Among 13 crystals that contain hafnium, we want one with a minimum direct gap of 2.398 eV, accepting a deviation of up to 0.100 eV. The candidates are run one by one with TPSS in VASP 6.6.1.

Below are the values of formation energy for all candidates, as obtained in earlier calculations.

<table>
<tr><th>candidate</th><th>formation energy (eV/atom)</th></tr>
<tr><td>HfTiN2F2 (P-4m2)</td><td>−2.10</td></tr>
<tr><td>HfTiPb2O6 (Fm-3m)</td><td>−2.49</td></tr>
<tr><td>HfSnN2F2 (P-4m2)</td><td>−1.63</td></tr>
<tr><td>HfSiO4 (Imm2)</td><td>−3.11</td></tr>
<tr><td>HfZnO3 (R3c)</td><td>−2.68</td></tr>
<tr><td>ZrHfO4 (P-4m2)</td><td>−3.53</td></tr>
<tr><td>SrHfO3 (cubic perovskite)</td><td>−3.43</td></tr>
<tr><td>Hf2TiPb3O9 (Pm)</td><td>−2.55</td></tr>
<tr><td>HfPbO3 (cubic perovskite)</td><td>−2.60</td></tr>
<tr><td>MgHfO3 (R3c)</td><td>−3.27</td></tr>
<tr><td>ZrHfN2F2 (P-4m2)</td><td>−2.36</td></tr>
<tr><td>Hf2SeN2 (P-3m1)</td><td>−1.72</td></tr>
<tr><td>Ba3HfTi2O9 (Amm2)</td><td>−3.29</td></tr>
</table>

We let earlier results guide the search. For crystals that contain hafnium, those with a higher formation energy have mostly shown a smaller minimum direct gap. Our first calculation was for Hf2TiPb3O9. Its minimum direct gap is 2.548 eV. Since the value is too high, we picked HfTiPb2O6, which has a higher formation energy of −2.49 eV/atom. The result is 2.539 eV. Too high. We therefore moved to a higher formation energy and took HfTiN2F2, with −2.10 eV/atom. It yields 2.455 eV. The result lies close enough to 2.398 eV, which makes this crystal the one we wanted. The search ended after three runs.